## Finding the biaxial strain in the (001) plane that gives TiPtGe (half-Heusler) the wanted density

Our question is this: which biaxial strain in the (001) plane brings the density of TiPtGe (half-Heusler) to 10.106 g/cm³, to within 0.010 g/cm³? To find out, we run calculations with PET-MAD-S 1.6+D3(BJ) in UPET 0.3.1. Only the settings -0.8, 0, +0.8 and +1.6 % can be used for the runs, so we have to pick from this list.

The first run, at +1.6 %, gives 9.965 g/cm³. Our result is too low, so we need to move the setting. We know that stretching a crystal usually lowers its density. That points us to +0.8 %, which gives 10.035 g/cm³. Following a straight line through the last two runs, the target should be at about -0.01 %. So we try 0 %, the nearest available setting, and get 10.102 g/cm³. We have hit the target of 10.106 g/cm³ closely enough, so no more runs are needed. In total the search took three runs.